Goal: find the biaxial strain in the (010) plane at which LuSbPNF2 (Pm) has a mean nearest-neighbour distance of 2.1600 Å, give or take 0.0010 Å. Method: PBE in VASP. The runs are limited to the following settings: 0, +0.8, +1.6 and +2.4 %.

The first calculation, at +2.4 %, gives 2.1674 Å. The value so far is too high. Since stretching a crystal usually moves its atoms apart, the next run goes to +0.8 %, which gives 2.1571 Å. A linear estimate gives about +1.25 %. The closest available setting is +1.6 %, with 2.1621 Å. No setting hits the target. +0.8 % and +1.6 % are neighbours and their results bracket 2.1600 Å, yet both fall outside the tolerance. Best of the two is +1.6 % at 2.1621 Å. Interpolating linearly, the target would be reached near +1.26 %.